### Volume per atom of GaCuO2 (P6_3/mmc) as a function of biaxial strain in the (0001) plane

At which biaxial strain in the (0001) plane does the volume per atom of GaCuO2 (P6_3/mmc) come to 10.88 Å³? The answer is found by calculations with PET-MAD-S 1.6 in UPET. A deviation of up to 0.04 Å³ is accepted. Calculations are restricted to the settings -1.5, 0, +1.5 and +3 %.

The first run is at +3 %. It gives 11.43 Å³.
The current value is too high. It is known that stretching a crystal usually gives it more volume. The search therefore moves to +1.5 %, which gives 11.17 Å³.
A straight line through the last two runs reaches the target at about -0.2 %. The nearest available setting is 0 %. The run at 0 % gives 10.90 Å³.
The target of 10.88 Å³ is reached within the tolerance. The search stops after three runs.